Below, the thickness of a film with (110) faces is varied for InSb (zinc blende) until its ionisation energy lies within 0.008 eV of 4.521 eV. The calculations were done in VASP with PBE. Calculations are available only at the following settings: 4.7, 9.4, 14.1 and 18.8 Å.

The first run, at 9.4 Å, gives 4.569 eV. That is too high, and one run alone does not show which way to go, so a second run is made at 4.7 Å. It gives 4.799 eV.

The change went the wrong way, so we reverse and run at 14.1 Å, which yields 4.516 eV. That is close enough to the target of 4.521 eV, and the search ends after three runs.